This part of the work searches over share of Ge replaced by Si for TiVGe2 (Pmm2) until its density matches 5.1 g/cm³ to within 0.1 g/cm³, using PET-OMat-S calculations in UPET 0.3.1. Only 0, 25, 50, 75 and 100 % are open to us as settings for the runs.

At 100 %, the starting point, the result is 4.6 g/cm³. A value that is too low from the very end of the range narrows things down to one side. Our next run therefore used 50 %, and it returned 5.6 g/cm³. The linear estimate from the two most recent runs is about 75 %, so we went to the nearest available setting, 75 %. That gives 5.1 g/cm³. That result falls inside the tolerance, which completes the search.